Here the question is at which share of O replaced by S the lattice parameter a of Na4SiGeO6 (Cm) comes to 6.960 Å (within 0.080 Å). Calculations with SevenNet-l3i5 in SevenNet provide the answer. Runs are available at 0, 16.7, 66.7, 83.3 and 100 % and at no other settings.

Our first calculation was done at 16.7 %. It yields 6.415 Å. This is too low, and a single run does not tell us which way to go, so we made a second run at 0 %. It gives 6.236 Å. Following a straight line through the two most recent runs, we expect the target around 68 %. At 66.7 %, the nearest available setting, we obtain 7.009 Å. That result lies within the tolerance, and no further runs were needed. The search took three runs in total.